## Crystals that contain magnesium: a search by band gap

Among 11 crystals that contain magnesium, which one has a band gap of 2.40 eV, within 0.30 eV? I find out with r2SCAN calculations in Quantum ESPRESSO, one crystal at a time. Before these calculations, I relaxed the crystal structures with a different method, PBEsol. For each candidate I already have the mean atomic mass, shown in the table below.

```
candidate          mean atomic mass (u)
MgHfN2 (I4_1/amd)                 57.70
MgZnCd2O4 (P3m1)                  47.31
MgF2 (fluorite)                   20.77
Mg3NF3 (Pm-3m)                    20.56
RbKMg2F6 (P4/mmm)                 28.72
MgZnO2 (P3m1)                     30.42
MgSiO3 (R-3)                      20.08
MgZnO2 (P4/mmm)                   30.42
MgZn3O4 (Pm)                      35.56
MgZn2Cd3S6 (P3m1)                 57.05
MgCdNF (P3m1)                     42.43
```

Earlier results for crystals that contain magnesium show that those with a higher mean atomic mass mostly have a smaller band gap. I use this to choose the next candidate.

1. The first candidate is MgSiO3, and its band gap comes out as 6.82 eV.
2. I need a lower value, so I go to a crystal with a higher mean atomic mass. For MgCdNF, with 42.43 u, I get 0.00 eV.
3. I draw a straight line through the last two points and read off a mean atomic mass of about 34.56 u. Among those left, MgZn3O4 (35.56 u) is nearest, and I get 1.82 eV.
4. This is too low, so I take a crystal with a lower mean atomic mass next: MgZnO2 (P3m1), whose mean atomic mass is 30.42 u. It gives 2.33 eV.

So this crystal is the one I wanted, and I stop here.